Which of 13 crystals of space group R-3m that contain mercury has a density of states near the Fermi level of 0.602 states/eV per atom, within 0.030 states/eV per atom? The density of states near the Fermi level is calculated for one candidate at a time with r2SCAN in VASP.

From earlier calculations, the volume per atom of every candidate is already known:

| candidate | volume per atom (Å³) |
|---|---|
| ScHgF4 | 14.1 |
| HgAsSe2 | 23.2 |
| Y4CdAgHg2 | 25.1 |
| Hg2TeSe | 26.1 |
| HgSnSe2 | 25.2 |
| HgPbTe2 | 31.4 |
| GaHgSe2 | 21.9 |
| InHg | 26.0 |
| YHg | 27.9 |
| HgZnTe2 | 25.9 |
| NaHgBr2 | 28.5 |
| Hg4SnS5 | 21.7 |
| Ac4LiHgGe2 | 31.0 |

To decide which candidate to try, we use what is known about crystals of space group R-3m that contain mercury. Earlier results show that those with a larger volume per atom mostly have a higher density of states near the Fermi level.

1. First, Hg4SnS5 is calculated. The result is a density of states near the Fermi level of 0.225 states/eV per atom.
2. To raise the result, we choose a larger volume per atom. The candidate NaHgBr2 (28.5 Å³) gives 0.993 states/eV per atom.
3. Linear estimate: a volume per atom of about 25.0 Å³. Nearest candidate left: Y4CdAgHg2, with 25.1 Å³. Result: 0.602 states/eV per atom.

The result lies within the tolerance around the target, which makes this crystal the answer to the search.